Which of 11 crystals that contain rhenium has a density of 5.36 g/cm³, within 0.50 g/cm³? Candidates are run in turn with PBEsol in the unnamed code. For guidance, the mean atomic mass of each candidate is known and tabulated here.

\begin{tabular}{lr}
\hline
candidate & mean atomic mass (u) \\
\hline
TaReMoP3 (P-6) & 93 \\
Ca2LiReO6 (Fm-3m) & 37 \\
Ba2LiReO6 (Fm-3m) & 56 \\
Nb2VRe (P2/m) & 106 \\
TaRe (P4/nmm) & 184 \\
ReWO6 (Pmma) & 58 \\
Fe7RhRe4Si4 (P-43m) & 84 \\
Mn3In2Re3C2 (P-4m2) & 98 \\
ReWS6 (P4/m) & 70 \\
Ta2Re3 (R-3m) & 184 \\
Sc2ReO5 (P4/n) & 45 \\
\hline
\end{tabular}

The choice of candidates follows a trend seen earlier for crystals that contain rhenium. Where the mean atomic mass is higher, the density is mostly higher as well.

Run 1: ReWO6, 7.21 g/cm³. The value exceeds the target. Next is Ca2LiReO6, which has a lower mean atomic mass (37 u). Result: 5.51 g/cm³. The search ends here with this crystal. Total: two runs.